### Crystals that contain aluminium: screening by band gap

This entry looks for a band gap of 2.532 eV, to within 0.100 eV, among 11 crystals that contain aluminium, calculating one candidate at a time with PBE in ABINIT. Relaxation of the structures was done separately, with PBEsol, ahead of these runs.

Candidates and their known mean atomic mass:

```
candidate  structure  mean atomic mass (u)
Al5SbP4          I-4                 38.06
Al2SbP           R3m                 51.67
AlNi       CsCl type                 42.84
Ti4AlGaC2      P-6m2                 39.02
KAlO2          Fd-3m                 24.52
AlInB2N4         R3m                 27.43
BaAl2PbO6      I-42m                 49.45
Al3Ir           Pmm2                 68.29
AlInO3           R32                 37.96
AlCu       CsCl type                 45.26
AlB3N4         P-43m                 14.43
```

Previous data on crystals that contain aluminium link a higher mean atomic mass to a smaller band gap in most cases, and that steers which candidate comes next. The search starts with AlNi, whose band gap comes out at 0.000 eV. Since this falls short, a candidate with a lower mean atomic mass is chosen: AlB3N4 (14.43 u), which returns 3.585 eV. The linear estimate from the last two results is a mean atomic mass of about 22.77 u. Of the crystals left, KAlO2, at 24.52 u, is nearest, and it gives 3.029 eV. A linear estimate from the last two results places the target near a mean atomic mass of 33.54 u. The closest remaining candidate is AlInO3 (37.96 u), which gives 2.585 eV. Found it. This crystal meets the tolerance after four runs.